Which pressure gives Si4Ge2PbC3 (R3m) the wanted mean nearest-neighbour distance

At what pressure does the mean nearest-neighbour distance of Si4Ge2PbC3 (R3m) come to 2.0973 Å within 0.0010 Å? I determined this with rev-vdW-DF2 calculations in VASP. The available runs cover 0, 2, 4, 6 and 8 GPa and nothing in between.

Starting at 0 GPa, I obtain 2.1077 Å.

With the value too high, I used what is known from physics: pressure usually brings the atoms closer together. That pointed me to 4 GPa, and the run gave 2.0950 Å.

The runs at 0 GPa and 4 GPa bracket the target. Next is 2 GPa, between the two: 2.1006 Å.

No available setting hits the target of 2.0973 Å within the tolerance. It lies between the results of 2 GPa and 4 GPa, which are next to each other. Of these two, 4 GPa comes closest, giving 2.0950 Å. By a straight line between them, the target would be reached at about 3.2 GPa.